Maximum zone-centre phonon frequency without LO shift across crystals that contain oxygen and the search for a target value

The question here is which of 11 crystals that contain oxygen has a maximum zone-centre phonon frequency without LO shift of 501.45 cm⁻¹, within 100.00 cm⁻¹. The maximum zone-centre phonon frequency without LO shift is calculated with CHGNet 0.3.0+D3(BJ) in the chgnet package, one candidate at a time. We already have the mean nearest-neighbour distance of each candidate from earlier calculations. I have listed them here:

```
candidate        mean nearest-neighbour distance (Å)
Ca2ScPO6 (I4/m)                               1.9095
Bi2O3 (Fd-3m)                                 2.1526
PaBr3O (C2/m)                                 2.5299
Ta2O5 (P2_1/m)                                1.8691
CdSnO2 (P4mm)                                 2.2145
HC5SIO (P2_1/c)                               1.4013
HfSnO4 (Cmmm)                                 2.0751
ScHO2 (Cmc2_1)                                1.5434
HfO2 (P4_2/nmc)                               2.0551
Li2TaAsO6 (R3)                                1.9071
Li2TaSbO6 (R3)                                1.9844
```

In earlier results for crystals that contain oxygen, the ones with a larger mean nearest-neighbour distance were mostly the ones whose maximum zone-centre phonon frequency without LO shift was lower, and that guided the order of the search.

The first candidate was ScHO2, with a maximum zone-centre phonon frequency without LO shift of 2967.20 cm⁻¹.

That is too high, so the next candidate has a larger mean nearest-neighbour distance: CdSnO2, with 2.2145 Å. It gave 342.52 cm⁻¹.

The linear estimate from the last two results is a mean nearest-neighbour distance of about 2.1739 Å. The remaining candidate nearest to that is Bi2O3, at 2.1526 Å, and it gave 576.38 cm⁻¹.

That matches the target of 501.45 cm⁻¹ within the tolerance, so this is the crystal I was looking for. It took three runs to find it.